Searching among crystals of three elements for a crystal with a set minimum direct gap

The task is to find, among 9 crystals of three elements, one with a minimum direct gap of 1.9 eV to within 0.1 eV. I run HSE06@PBE in GPAW for one candidate after another. I took the structures from an earlier relaxation with PBE.

Below, each candidate is listed with its mean atomic mass, which I already have.

| candidate | structure | mean atomic mass (u) |
|---|---|---|
| ZrHfS4 | P2_1/m | 66.33 |
| SrMgI4 | R-3m | 103.25 |
| GaAlN2 | I4_1/amd | 31.18 |
| BaAg2S2 | P-3m1 | 83.44 |
| Rb3Au3Sb2 | R-3m | 136.35 |
| Zr2HfO6 | C2 | 50.77 |
| K5NaSe3 | P-62m | 50.60 |
| MgHgSe2 | R3m | 95.71 |
| CaSnO3 | cubic perovskite | 41.36 |

For crystals of three elements, earlier results link a higher mean atomic mass to a lower value of minimum direct gap in most cases. I pick candidates with this in mind.

For MgHgSe2, the first candidate, the minimum direct gap comes out as 1.0 eV. The result is below the target. Next is ZrHfS4, with a lower mean atomic mass of 66.33 u, which gives 2.1 eV. From the last two results, a linear estimate puts the target at a mean atomic mass of about 71.67 u. Among the remaining crystals, BaAg2S2 is closest with 83.44 u. It gives 1.9 eV. So the answer is BaAg2S2, with 1.9 eV, reached after three runs.